## Searching crystals that contain titanium for a target density

The question is which of 9 crystals that contain titanium has a density of 10.61 g/cm³, within 0.20 g/cm³. We calculate the density one candidate at a time with PET-MAD-S 1.6 in UPET.

We already have the mean atomic mass for all candidates, as shown in the table.

| candidate | mean atomic mass (u) |
|---|---|
| Ba2ZrTiO6 (P4/mmm) | 51 |
| NaTiCuN2 (P-4m2) | 32 |
| CaTiO3 (I4/mcm) | 27 |
| TiTaC2 (P6_3mc) | 63 |
| ZrTiSi2Ge2 (C2) | 57 |
| CaTiO3 (Amm2) | 27 |
| TiMoSiC (R3m) | 46 |
| Ti3NiSi4 (Pmm2) | 39 |
| TiTaN2 (P-6m2) | 64 |

Earlier work on crystals that contain titanium gives a useful rule of thumb: higher mean atomic mass, mostly higher density. That is what steers the next pick. For the first candidate, CaTiO3 (I4/mcm), the density is 4.04 g/cm³. Since the value is too low, we try TiTaN2, which has a higher mean atomic mass of 64 u. Result: 10.63 g/cm³. So this is the one, and the search ends here.